Tuning the mean nearest-neighbour distance of TiNiGe (Pnma) by pressure

Goal: find the pressure at which the mean nearest-neighbour distance of TiNiGe (Pnma) equals 2.3941 Å to within 0.0020 Å. Method: PET-OMat-S+D3(BJ) calculations in UPET. The available settings are 0, 3, 6 and 9 GPa. Values between them cannot be run.

The first run, at 0 GPa, gives 2.4213 Å. The next run uses 3 GPa and gives 2.4076 Å. This choice follows from two facts: the value so far is too high, and pressure usually brings the atoms closer together. A straight line through the last two runs reaches the target at about 6.0 GPa. The nearest available setting is 6 GPa, and it gives 2.3950 Å. This result is within the tolerance, and the search ends after three runs.